For HfTiS6 (single layer), I searched for the biaxial strain in its plane that gives a mean nearest-neighbour distance of 2.2816 Å within 0.0004 Å, using PET-MAD-S 1.6 in UPET 0.3.1. The setting can only take the values -2, -1, 0, +1 and +2 %.

First run, at +1 %: 2.2882 Å. Current result: too high. Stretching a crystal usually moves its atoms apart, so the correction points one way, and -1 % is the next run. It gives 2.2838 Å.

The last two runs, joined by a straight line, reach the target at roughly -2.0 %. At -2 %, the nearest possible setting, the result is 2.2815 Å. That is within the tolerance of the target, so the search stops here after three runs.